## A target isotopically pure lattice thermal conductivity at 300 K among crystals that contain tantalum

The runs below search 8 crystals that contain tantalum for one with an isotopically pure lattice thermal conductivity at 300 K of 3.7 W/(m K), within 0.3 W/(m K). Candidates are taken in turn, and each is calculated with PET-OMat-S in UPET 0.3.1. Before any calculation of the target property, the mean atomic mass of every candidate was already available, as listed below.

| candidate | structure | mean atomic mass (u) |
|---|---|---|
| Ta2O5 | Cmmm | 63.13 |
| NaTaO3 | R3c | 50.39 |
| LiTaO3 | R3c | 47.18 |
| TaAgO3 | R-3c | 67.36 |
| Ba2TaAlO6 | Fm-3m | 57.86 |
| KTaO3 | R-3 | 53.61 |
| BaSrTaAlO6 | F-43m | 52.89 |
| TaCoSn | half-Heusler | 119.53 |

Among crystals that contain tantalum, earlier results indicate that a higher mean atomic mass mostly goes with a higher isotopically pure lattice thermal conductivity at 300 K, so the search was steered by the mean atomic mass of each candidate. Calculating Ba2TaAlO6 first yields an isotopically pure lattice thermal conductivity at 300 K of 6.7 W/(m K). Being above the target, this calls for a lower mean atomic mass. The next candidate is therefore NaTaO3, whose mean atomic mass of 50.39 u leads to 3.5 W/(m K). That result matches the target of 3.7 W/(m K), so this crystal is the one that was sought.